### Finding the biaxial strain in the (001) plane that gives NaZnAs (P4/nmm) a prescribed minimum direct gap

For NaZnAs (P4/nmm), the minimum direct gap depends on the biaxial strain in the (001) plane. The aim is to find the setting that gives 0.91 eV within a tolerance of 0.01 eV, and r2SCAN calculations in GPAW 26.7.0 are used for this. It is assumed that runs are possible at 0, +0.75, +1.5 and +2.25 % and at no other settings.

The first run, at +2.25 %, gives 0.66 eV. The first run was made at the extreme setting, and the value obtained is too low. Only settings on one side remain, so +1.5 % is taken next. It gives 0.74 eV.

From a linear estimate based on the last two results, the target should be reached near -0.09 %. The run is therefore made at 0 %, the closest setting available, and 0.91 eV is obtained. The required value, 0.91 eV, is reproduced within the tolerance, and the search is concluded.

A summary of all runs is given in the following table, arranged in the order in which they were made.

\begin{tabular}{lr}
\hline
strain (\%) & minimum direct gap (eV) \\
\hline
2.25 & 0.66 \\
1.5 & 0.74 \\
0 & 0.91 \\
\hline
\end{tabular}